We search 11 crystals of three elements for a transverse speed of sound of 2.019 km/s, allowing 0.060 km/s. One candidate at a time is calculated with PET-OMat-S in UPET 0.3.1.

The table below lists the mean atomic mass of every candidate, known beforehand.

\begin{tabular}{lrr}
\hline
candidate & structure & mean atomic mass (u) \\
\hline
Zr2Rh3Mo & R-3m & 98 \\
ZrHfSi2 & Pmc2\_1 & 81 \\
Ge3SeS2 & P2/m & 60 \\
CaAuSb & P6\_3mc & 120 \\
AlCo2Cu2 & Imm2 & 54 \\
Ti3Ni2Mo & P4/mmm & 59 \\
In2SbAs & P-4m2 & 107 \\
NbCr3C4 & C2/m & 37 \\
MnCuPd2 & Pmmm & 83 \\
Ga2InSb3 & Imm2 & 103 \\
LiIn2Ir & Heusler & 107 \\
\hline
\end{tabular}

Among crystals of three elements, a higher mean atomic mass mostly goes with a lower transverse speed of sound, as earlier results show. The search uses this to pick candidates. For the first candidate, Ti3Ni2Mo, the result is 2.560 km/s. Above the target: the next choice is ZrHfSi2, with a higher mean atomic mass of 81 u, giving 3.381 km/s. The rule of thumb fails for ZrHfSi2, whose result moved away from the target. The mean atomic mass is therefore not the only thing that counts. A higher mean atomic mass should bring the value down, so CaAuSb is chosen, with 120 u. Its result is 1.754 km/s. The value falls short of the target. A crystal with a lower mean atomic mass is next, In2SbAs with 107 u, and it gives 1.978 km/s. The match is within the tolerance, so the search over crystals is complete.